Using VASP 6.6.1 with r2SCAN, I went through 10 crystals that contain barium one at a time to find one with a formation energy of −0.66 eV/atom, within 0.10 eV/atom. From earlier calculations, the volume per atom of each candidate is already known:

```
candidate   structure  volume per atom (Å³)
Ba2CuTeSe6       I4/m                  28.7
BaSrTiNbO6      F-43m                  12.9
BaSr3S6          Imm2                  26.4
Ba3Ta2ZnO9      P-3m1                  13.8
Ba2Ag2BiSb      P-6m2                  32.7
BaTiO3           P4mm                  13.1
Ba3Al2Pb2        Immm                  36.9
Ba2CaWO6         I4/m                  14.9
BaTiO3       P6_3/mmc                  14.7
Ba2NbSnO6        I4/m                  14.9
```

Guide for the choice: in earlier results for crystals that contain barium, those with a larger volume per atom mostly also have a higher formation energy. First candidate: BaSrTiNbO6. Its formation energy comes out at −3.33 eV/atom. That's too low, so next is a crystal with a larger volume per atom: Ba2Ag2BiSb, at 32.7 Å³. It gives −0.86 eV/atom. A straight line through the last two results puts the target at a volume per atom of about 34.3 Å³. Among the remaining candidates, Ba3Al2Pb2 comes nearest, at 36.9 Å³. It gives −0.59 eV/atom. This result fits, so this crystal is the answer and the search ends.